### Picking from crystals that contain selenium the crystal closest to a target effective electron mass

We look among 8 crystals that contain selenium for one whose effective electron mass is 0.243 mₑ, to within 0.010 mₑ. Each candidate is calculated separately with AM05 in Elk. Structure relaxation was done separately, with PBEsol. For every candidate, the band gap is available from earlier calculations. They are listed below.

```
candidate,band gap (eV)
MgSe (rock salt),1.8
SrSe (rock salt),2.1
ScSnSe2I (I-4m2),0.6
ScPbSe2I (I-4m2),0.9
CaSe (rock salt),1.9
Zn2SeS (P3m1),1.5
Sr3SeO2 (P-3m1),1.6
ZnSe (P6_3mc),1.4
```

For crystals that contain selenium, earlier results point one way: a larger band gap mostly comes with a larger effective electron mass. The choice of candidate follows this.

Starting with Sr3SeO2, we get an effective electron mass of 0.455 mₑ. Since that is too high, we pick a crystal with a smaller band gap, namely ScSnSe2I at 0.6 eV. It gives 0.192 mₑ. The last two results, on a straight line, point to a band gap of about 0.8 eV. ScPbSe2I is closest with 0.9 eV and gives 0.248 mₑ. That matches the target of 0.243 mₑ, so this crystal is the one, found after three runs.